The question here is at which pressure the lattice parameter c of YScAlN3 (Amm2) reaches 13.69 Å, within 0.02 Å, and we answer it with MACE-MPA-0 calculations in MACE. The settings open to us are 0, 4, 8 and 12 GPa, and no runs are possible in between.

At 0 GPa, the first calculation yields 14.00 Å. Our current value is too high. Physics points the way here: pressure usually shortens the lattice parameters. Following that, we moved to 4 GPa and obtained 13.84 Å. Drawing a straight line through the last two results puts the target near 7.8 GPa, so we run at 8 GPa, the closest setting available, and get 13.70 Å. The result is within the tolerance, which completes the search after three runs.